Films with (110) faces that contain oxygen: looking for a given band gap

Our goal is a band gap of 3.95 eV, within 0.10 eV, among 11 films with (110) faces that contain oxygen. We run PBEsol in the unnamed code on one candidate at a time.

Earlier calculations give the mean nearest-neighbour distance for each of the candidates, as listed below.

| candidate | crystal structure | film | mean nearest-neighbour distance (Å) |
|---|---|---|---|
| PaYO4(110) | I4_1/amd | 3.8 Å | 2.1380 |
| HfSiO4(110) | I4_1/amd | 4.7 Å | 1.7267 |
| Sc2Si2O7(110) | C2/m | 10.1 Å | 1.7093 |
| ZrO2(110) | P2_1/c | 10.9 Å | 2.0380 |
| LaTaO4(110) | Cmc2_1 | 11.4 Å | 1.9855 |
| HfO2(110) | Pca2_1 | 3.6 Å | 1.9724 |
| Mg5Zn2O7(110) | – | 10 Å, Zn at the surface | 2.0612 |
| K2O(110) | antifluorite | 9.0 Å | 2.6267 |
| Mn2As2O7(110) | C2/m | 10.4 Å | 1.7681 |
| Mg2V2O7(110) | C2/m | 15.1 Å | 1.7679 |
| MgSiO3(110) | Cmcm | 5.2 Å | 1.7587 |

Within films with (110) faces that contain oxygen, earlier results link the two properties. Crystals with a larger mean nearest-neighbour distance mostly have a smaller band gap, and we pick the next candidate with this in mind. For K2O(110), the first crystal we try, the result is 1.17 eV. To bring the result up, we choose Mg5Zn2O7(110), whose mean nearest-neighbour distance of 2.0612 Å is smaller. Its result is 1.23 eV. The value is below the target, so we go to a smaller mean nearest-neighbour distance. Sc2Si2O7(110), with 1.7093 Å, gives 4.24 eV. Drawing a straight line through the last two points, we expect the target near a mean nearest-neighbour distance of 1.7432 Å. We pick MgSiO3(110) (1.7587 Å), the nearest remaining, and get 3.55 eV. Too low. We pick HfSiO4(110), whose mean nearest-neighbour distance is smaller at 1.7267 Å, and obtain 4.02 eV. This crystal meets the target of 3.95 eV within the tolerance, so we stop after five runs.